# On the pressure required for a given density of states near the Fermi level of SnGeSiC (Pmm2)

The question considered here is which pressure gives SnGeSiC (Pmm2) a density of states near the Fermi level of 0.242 states/eV per atom, to within 0.003 states/eV per atom. It is answered with rev-vdW-DF2 calculations carried out in CP2K. The set of settings at which calculations were possible is limited to 0, 4, 8, 12 and 16 GPa.

The search begins at 0 GPa, where the value obtained is 0.307 states/eV per atom. A value that is too high at an extreme setting leaves only one direction open. Accordingly, 8 GPa was examined next, and it gave 0.248 states/eV per atom. Since the last step fell short, the next run proceeds further in the same direction, to 12 GPa. It gives 0.235 states/eV per atom. Between the adjacent settings 8 GPa and 12 GPa the result passes the target of 0.242 states/eV per atom, but neither lies within the tolerance. The nearest result is that of 8 GPa, namely 0.248 states/eV per atom. By linear interpolation, the target would be reached at about 9.8 GPa.